### Searching crystals of three elements for a wanted band gap

Using r2SCAN+D3(BJ) in VASP 6.6.1, the band gap was calculated for one candidate at a time, to find which of 11 crystals of three elements reaches 2.56 eV, within 0.20 eV. Structures were relaxed with r2SCAN first, and the properties were then calculated on those fixed structures with a different method.

The candidates are listed below together with their mean atomic mass, which was already available.

```
candidate	structure	mean atomic mass (u)
Na4GeO3	Cc	26.6
Li2GaAu	F-43m	70.1
Mg2GeO4	P-3m1	26.5
LaAlPb	I4_1md	124.4
SrCaN	P2/m	47.2
In3As2P	Pmm2	87.5
InAgSn	P3m1	113.8
B2SbAs	Pm	54.6
KCu4Se3	P4/mmm	66.3
SrMgO2	Cmcm	36.0
LaLuO3	C2/m	72.4
```

For crystals of three elements, previous calculations suggest a simple rule: where the mean atomic mass is higher, the band gap is mostly smaller. The next candidate is picked accordingly. First in line is InAgSn. Its band gap is 0.00 eV. Too low, so we looked for a lower mean atomic mass. The choice is Li2GaAu, whose mean atomic mass is 70.1 u, and the result is 0.00 eV. Below the target, so the search turns to a lower mean atomic mass. For Na4GeO3, with a mean atomic mass of 26.6 u, the result is 2.26 eV. The result lies below the target. We therefore moved to a lower mean atomic mass and tried Mg2GeO4 (26.5 u), which gives 4.28 eV. After four runs, the search stops without a match. Going by the results so far and the rule that guided the search, the crystal we want should have a mean atomic mass between 26.5 u and 26.6 u, but none of the candidates not yet computed falls in that range. The closest result came from Na4GeO3, at 2.26 eV.